The aim here is to find the biaxial strain in the (001) plane at which Al5AsP4 (I-4) has a volume per atom of 20.70 Å³, within 0.03 Å³. The calculations use PET-OMAD-S in UPET. We only have calculations at -3, -2, -1 and 0 %, so those are the settings to choose from.

Starting at 0 %, we get 20.91 Å³. The value so far is too high. Since stretching a crystal usually gives it more volume, the next setting to try is −2 %, which gives 20.50 Å³. A linear estimate from the last two runs points to about −1.0 %. We use −1 %, the closest setting available, and get 20.71 Å³. That counts as a match for the target, and the search ends here after three runs.